Which of the crystals that contain titanium has the wanted elastic constant C12?

The question is which of 9 crystals that contain titanium has an elastic constant C12 of 137.13 GPa, within 5.00 GPa. It is answered by calculating the elastic constant C12 of the candidates one by one, with PET-OMAD-S in UPET. Earlier calculations have provided the volume per atom of all candidates. They are collected in the following table.

| candidate | structure | volume per atom (Å³) |
|---|---|---|
| NaTiS2 | R-3m | 17.538 |
| TiNb | CsCl type | 16.759 |
| TiZnCdSe4 | I-4 | 25.292 |
| Ti2Al3C4 | P6_3/mmc | 10.668 |
| Ti2CuAg | P4mm | 15.117 |
| TiWSiC | R3m | 12.730 |
| Ti3InN4 | Pm-3m | 10.196 |
| Ti3TaGe2 | I4mm | 15.800 |
| TiCu | P4/nmm | 13.817 |

Among crystals that contain titanium, a larger volume per atom has mostly been found together with a lower elastic constant C12 in earlier results. The search is guided by this rule.

1. A value of 115.45 GPa is obtained for TiNb, the first candidate.
2. The result lies below the target. For this reason Ti2CuAg is taken next, as its volume per atom is smaller (15.117 Å³). A value of 123.42 GPa is obtained.
3. If a straight line is drawn through the last two results, the target is expected at a volume per atom of about 12.292 Å³. The closest candidate left is TiWSiC (12.730 Å³), for which 134.12 GPa is obtained.

The crystal that was sought has thus been found.